Search for the share of Ga replaced by Cd that gives Al2Ga4AsP5 (Pmm2) a target lattice parameter c

For Al2Ga4AsP5 (Pmm2), the share of Ga replaced by Cd is varied until the lattice parameter c equals 16.43 Å within 0.03 Å. All runs use PBEsol in the unnamed code. Only the settings 0, 6.25, 12.5 and 25 % can be used for runs.

A first run at 25 % gives 16.99 Å. The result from the first run, made at one end of the settings, is too high. The search is thus confined to one side, and 12.5 % follows. The value obtained is 16.67 Å.

Progress was made in the right direction, but more is needed. A run at 6.25 % gives 16.55 Å. The step went the right way and fell short, so 0 % is tried next. It gives 16.44 Å. This is close enough to the target. The search was completed in four runs.